The question is which of 10 crystals of space group R-3 has a band gap of 4.615 eV, within 0.200 eV. We calculate the band gap one candidate at a time, with r2SCAN in VASP. Before these calculations, the structures had been relaxed with a different method, PBEsol. Each candidate's mean atomic mass is known in advance. Here they are.

```
candidate      mean atomic mass (u)
Li8TiO6                        13.3
Sr6Li2SbAsO12                  42.2
Y2TeO6                         44.6
WMo6                          108.5
Na2NbBiO6                      44.4
La2AlRuO6                      50.2
Mo6PbS8                        69.3
MnSnO3                         44.3
Li8ZrO6                        16.2
Li8HfO6                        22.0
```

For crystals of space group R-3, earlier results suggest that where the mean atomic mass is higher, the band gap is mostly smaller. That points us toward the next candidate.

1. First we calculate Y2TeO6 and obtain 3.626 eV.
2. The value falls short, so we go to Sr6Li2SbAsO12, whose mean atomic mass of 42.2 u is lower. We obtain 3.770 eV.
3. The result falls short of the target. Next comes Li8HfO6, with a lower mean atomic mass of 22.0 u, and it gives 6.114 eV.

After three runs, the search ends without a match. Going by the results so far and the rule we used to guide the search, the crystal we want should have a mean atomic mass between 22.0 u and 42.2 u. None of the untried candidates lies in that interval. The closest result was that of Sr6Li2SbAsO12, at 3.770 eV.